Calculations with r2SCAN in VASP 6.6.1 are used to determine the pressure at which VO2 (P4_2/mnm) attains a mean nearest-neighbour distance of 1.8965 Å, to within 0.0008 Å. The search is confined to the settings 0, 2.5, 5 and 10 GPa, since these are the only ones at which a run can be made.

A first calculation at 0 GPa yields 1.9031 Å.

It is known that pressure usually brings the atoms closer together. With the current value too high, this fixes the side on which the search must continue, and the run with 5 GPa returned 1.8952 Å.

With the target bracketed by the runs at 0 GPa and 5 GPa, the next setting is 2.5 GPa, lying between them. It yields 1.8990 Å.

The search ends without a setting that meets the tolerance. The neighbouring settings 2.5 GPa and 5 GPa give results on either side of 1.8965 Å, but neither lies close enough to it. The nearer of the two is 5 GPa, with 1.8952 Å, and a straight line between the two results reaches 1.8965 Å at about 4.1 GPa.

The table below summarises the full sequence of runs just described, from the first to the last.

```
pressure (GPa)  mean nearest-neighbour distance (Å)
0                                            1.9031
5                                            1.8952
2.5                                          1.8990
```